## Finding the biaxial strain in the (001) plane that gives GeSnSe2 (Pmc2_1) the effective hole mass we want

Which biaxial strain in the (001) plane gives GeSnSe2 (Pmc2_1) an effective hole mass of 0.319 mₑ, to within 0.006 mₑ? We find out by calculating with rev-vdW-DF2 in VASP. The settings we can actually compute are -1.5, -0.75, 0, +0.75 and +1.5 %, and that is the full list.

At 0 %, our first calculation gives 0.348 mₑ. We need a lower value but can't tell the direction from one run, so we check −0.75 %. It gives 0.323 mₑ. That falls inside the tolerance around the target, and we are done after two runs.